The goal is to find the strain along [110] under uniaxial stress at which the volume per atom of V6OsGe (Pm-3) comes to 13.537 Å³, give or take 0.010 Å³. The tool for this is MACE-MPA-0, run in MACE. Runs were possible at a fixed set of values, namely -1.5, 0, +1.5 and +3 %.

A first run at 0 % returns 13.364 Å³.

The value stands too low at this point. Because stretching a crystal usually gives it more volume, the right move is clear. The search goes to +3 %. There it finds 13.533 Å³. The value falls within the tolerance. With two runs, the search is complete.